Among 10 crystals of space group P3m1, a crystal with a volume per atom of 25.9 Å³, within 0.5 Å³, is sought. The candidates are calculated individually with PBEsol+D3(BJ) in VASP 6.6.1. For all candidates, the mean atomic mass is available in advance, as follows.

| candidate | mean atomic mass (u) |
|---|---|
| Ga3SbP2 | 65.5 |
| In2AsP | 83.9 |
| SrAlSiH | 35.9 |
| Al2In4Sb5P | 96.1 |
| SiGe2Sn3 | 88.2 |
| Ga3P2N | 47.5 |
| Ga3BiP2 | 80.0 |
| MgCdHgTe3 | 120.0 |
| Al2BAs3 | 48.3 |
| Al2In4As5P | 76.6 |

Previous calculations on crystals of space group P3m1 show that a larger volume per atom is mostly found together with a higher mean atomic mass. The next candidate is chosen with this in mind. SiGe2Sn3 is calculated first. Its volume per atom is 27.5 Å³. The last value being too high, Ga3BiP2 follows, with a lower mean atomic mass of 80.0 u. It returns 22.8 Å³. A linear estimate places the target at a mean atomic mass of about 85.4 u. The closest remaining choice, In2AsP with 83.9 u, returns 26.0 Å³. This is the crystal that was sought, and the search ends here.